The question here is at which pressure the density of La2SnS2N2 (P-6m2) reaches 5.82 g/cm³, within 0.01 g/cm³. I answered it with r2SCAN calculations in VASP. I should say that runs are possible at 0, 1, 2 and 3 GPa and at nothing in between.

The first run, at 0 GPa, gave 5.65 g/cm³.

The value so far is too low. Since pressure raises the density, the next setting belongs on the side that corrects this, so I tried 2 GPa, which gives 5.77 g/cm³.

A linear estimate from the last two runs gives about 2.8 GPa. The next run was therefore at 3 GPa, the nearest available setting, with a result of 5.82 g/cm³.

That meets the target within the tolerance, so there was no need to go further. In all, the search used three runs.